### Choosing the thickness of a film with (010) faces for a wanted minimum direct gap of ZnCdSe2 (Cm)

Target: a minimum direct gap of 1.90 eV for ZnCdSe2 (Cm), within 0.04 eV. The thickness of a film with (010) faces is varied in PBEsol runs with GPAW 26.7.0. Runs are possible only at 4.1, 6.2, 8.3 and 10.3 Å.

First run at 10.3 Å: 1.57 eV.

The opening run took the outermost setting and fell short of the target. This leaves a single direction open. Moving to 6.2 Å gives 1.92 eV. That is close enough to the target of 1.90 eV, and the search stops after two runs.